A search for a target mean nearest-neighbour distance of GePbC2 (P3m1) by adjusting the pressure

Using r2SCAN+rVV10 in VASP, we search for the pressure that gives GePbC2 (P3m1) a mean nearest-neighbour distance of 1.9887 Å, within 0.0008 Å. At settings other than 0, 1, 2 and 4 GPa, no runs could be done.

We start at 0 GPa, which gives 2.0046 Å. Up to this point the value was too high. It is known that pressure usually brings the atoms closer together, so the search moved to 1 GPa and obtained 2.0002 Å. The last two runs give a linear estimate of about 3.6 GPa. The nearest setting to this is 4 GPa, where the result is 1.9888 Å. This result, 1.9888 Å at 4 GPa, lies close enough to 1.9887 Å, and the search stops here.

The table below lists all runs described above, in the order in which they were made.

| pressure (GPa) | mean nearest-neighbour distance (Å) |
|---|---|
| 0 | 2.0046 |
| 1 | 2.0002 |
| 4 | 1.9888 |